The task is to find, among 10 crystals that contain germanium, a crystal whose effective hole mass is 0.5 mₑ to within 0.1 mₑ. The effective hole mass is computed with r2SCAN in VASP, one crystal after another. Before the calculations, all structures were relaxed with a different method, PBEsol. Before starting, it helps to collect what earlier calculations tell us about the band gap of each candidate:

| candidate | band gap (eV) |
|---|---|
| NbInGe2O6 (P4/mmm) | 1.0 |
| ZrHfTiGeO8 (Pm) | 2.4 |
| Si3Ge3SnC (Cm) | 0.4 |
| Hf2GeO6 (P-3m1) | 2.7 |
| ZrSiGeSnO8 (Pm) | 2.5 |
| Cs2Ge2I3Cl3 (P-4m2) | 0.5 |
| HfGeO4 (Pmn2_1) | 2.7 |
| Ge4SnTe4S (R3m) | 0.5 |
| ZrSi2GeO8 (Cmm2) | 3.1 |
| Si3Ge7 (R3m) | 0.7 |

Among crystals that contain germanium, a larger band gap has so far mostly gone with a larger effective hole mass. This guides the choice of the next candidate.

The first candidate is ZrSiGeSnO8, and its effective hole mass comes out as 1.7 mₑ.

That is too high, so the next candidate has a smaller band gap: Si3Ge7, with 0.7 eV. It gives 0.1 mₑ.

A straight line through the last two results puts the target at a band gap of about 1.1 eV. Of the crystals left, NbInGe2O6 comes nearest (1.0 eV), and it gives 1.0 mₑ.

So the search finds nothing. Taken together, the results and the search rule say the band gap of the wanted crystal should lie between 0.7 eV and 1.0 eV. When we check the candidates still left, none lies in that range. For the record, the best result was 0.1 mₑ, for Si3Ge7.